This search targets a volume per atom of 20.721 Å³, within 0.700 Å³, among 14 crystals of three elements. Each candidate is calculated separately with TM in VASP. Each candidate's mean atomic mass, known in advance, is given in the table.

| candidate | structure | mean atomic mass (u) |
|---|---|---|
| Si4GeC3 | P-43m | 28 |
| NbCu2Pt | P4/mmm | 104 |
| Zr2N2O | I4/mmm | 45 |
| NbCo2Ir | Heusler | 101 |
| ScIn2N3 | Immm | 53 |
| Hg3PbTe4 | Pm-3m | 165 |
| InNiBi | half-Heusler | 127 |
| IrW3O8 | Immm | 73 |
| ZnPb3Te4 | P-43m | 150 |
| Pb2Bi2O7 | Fd-3m | 86 |
| Al3InSe4 | Pm-3m | 64 |
| ZnCo2Si | P4/mmm | 53 |
| AlB2N3 | Imm2 | 15 |
| MgZrN2 | R-3m | 36 |

Among crystals of three elements, previous calculations indicate that those with a higher mean atomic mass tend to have a larger volume per atom. The search uses this trend.

1. For Zr2N2O, the first candidate, the volume per atom comes out as 17.804 Å³.
2. The value is too low. Next comes Al3InSe4, with a higher mean atomic mass of 64 u, giving 20.918 Å³.

With the target of 20.721 Å³ met, this crystal is the one sought, found after two runs.